The aim is a mean nearest-neighbour distance of 2.352 Å for GaP (zinc blende), within 0.002 Å, and the thickness of a film with (110) faces needed for it is determined by calculation (PBEsol, GPAW 26.7.0). The runs are limited to 3.9, 7.8, 11.7 and 15.6 Å, and no other settings can be calculated.

A first run was made at 11.7 Å, giving 2.357 Å. As the value is too high and the direction could not yet be judged, a second run was carried out at 3.9 Å. A value of 2.307 Å was obtained. The target lies between the results at 3.9 Å and 11.7 Å, so 7.8 Å was tried next. It gave 2.352 Å. This agrees with the target of 2.352 Å within the tolerance. The search is therefore completed, after three runs.